Here, 8 films that contain oxygen are candidates, and the task is to find one whose electron affinity is 3.941 eV, within 0.070 eV. Electron affinity is calculated for each in turn with TM in VASP. The crystal structures had been relaxed with HSE06 before these calculations. From earlier calculations, the band gap is known for every candidate:

| candidate | crystal structure | film | band gap (eV) |
|---|---|---|---|
| CaSnO3(10-11) | R-3 | 13.6 Å | 1.886 |
| SrTa2O6(10-11) | P-31m | 10.4 Å | 4.337 |
| GaBiTeO6(11-20) | P312 | 5.2 Å | 2.585 |
| ScZrTaO6(100) | P4_2nm | 9.6 Å | 3.670 |
| NbGaO4(001) | P2/c | 7.4 Å | 2.822 |
| ZnSiO3(11-20) | R-3 | 9.5 Å | 3.040 |
| HfO2(110) | P2_1/c | 7.2 Å | 3.241 |
| Ga2O3(010) | Pbcn | 10.0 Å | 1.187 |

Guiding the choice here is a trend from earlier results for films that contain oxygen, in which a larger band gap mostly comes with a smaller electron affinity. The search begins with GaBiTeO6(11-20), which gives 4.643 eV. HfO2(110) follows, as its band gap of 3.241 eV is larger and the last result was too high. The result is 2.831 eV. A straight line through the last two results puts the target at a band gap of about 2.839 eV. Of those left, NbGaO4(001) comes nearest (2.822 eV), and it gives 3.918 eV. This is within the tolerance of the target, so this crystal is the one sought.